Finding the right mean nearest-neighbour distance among crystals of space group C2

To find which of 14 crystals of space group C2 has a mean nearest-neighbour distance of 2.7716 Å within 0.0400 Å, we run WC calculations in SIESTA, one candidate at a time. Each candidate's mean atomic mass is known in advance, as the following table shows.

\begin{tabular}{lr}
\hline
candidate & mean atomic mass (u) \\
\hline
SnC2O6 & 27 \\
Si3Se2O4 & 34 \\
Al3GaFe2 & 44 \\
MgScZr6Si8 & 53 \\
Ta3NbGe2Se2 & 117 \\
Zr2HfTiS6O2 & 53 \\
AgAuSn3 & 132 \\
MgSc4HfIn2O12 & 40 \\
Ga4Ag2As2Se3S & 76 \\
Al3GaOs2 & 89 \\
Zr2HfTiS4O4 & 50 \\
GeSn3Se8 & 88 \\
BiSbTe3 & 143 \\
Ge3Se2O4 & 49 \\
\hline
\end{tabular}

Looking at earlier results for crystals of space group C2, a higher mean atomic mass usually comes with a larger mean nearest-neighbour distance. The search makes use of this.

The first candidate is Ge3Se2O4, with a mean nearest-neighbour distance of 1.9178 Å.

The last result is too low, which points to a crystal with a higher mean atomic mass. For AgAuSn3, with 132 u, we get 2.7944 Å.

So this crystal is the one sought, found in two runs.